### Search for the biaxial strain in the (001) plane at which LaLuO3 (P2_1/m) reaches a target density

The biaxial strain in the (001) plane at which the density of LaLuO3 (P2_1/m) equals 8.532 g/cm³ within 0.010 g/cm³ is sought. Calculations are carried out with PBEsol in VASP. The available settings are limited to -1, 0, +1 and +2 %, and no runs are possible at other values.

The first run is made at 0 % and gives 8.591 g/cm³. Because stretching a crystal usually lowers its density and the current value is too high, +1 % is chosen for the next run. It yields 8.527 g/cm³. With this result inside the tolerance, the search is complete after two runs.